Which of the crystals that contain silicon has the wanted band gap

The question was which of 10 crystals that contain silicon had a band gap of 4.7 eV, within 0.2 eV. I calculated the band gap for one candidate at a time with SCAN in VASP 6.6.1. The geometries came from an earlier relaxation with r2SCAN.

Here is the mean atomic mass for each candidate, which was known beforehand.

```
candidate    structure  mean atomic mass (u)
Zr3SiO8           Amm2                  35.8
ZrTiV2Si8         C222                  38.8
Si2GePbO8         P3m1                  38.7
Si11C               Pm                  26.7
Ni2Pd2SiGe3         Pm                  72.0
Si6GeSnO16          C2                  25.7
NbWSi4            Cmme                  64.8
Co3NiSi3Ge          R3                  49.0
Si2Sb3AsO14         P3                  36.0
ZrSiGeO6            P2                  32.0
```

I relied on a trend seen in earlier results for crystals that contain silicon: a higher mean atomic mass mostly came with a smaller band gap.

1. The search began with Co3NiSi3Ge, for which I got 0.0 eV.
2. The result fell short, so the next pick was Si6GeSnO16, which has a lower mean atomic mass (25.7 u). That gave 4.6 eV.

That was within the tolerance of the target, so this crystal was the one I was looking for.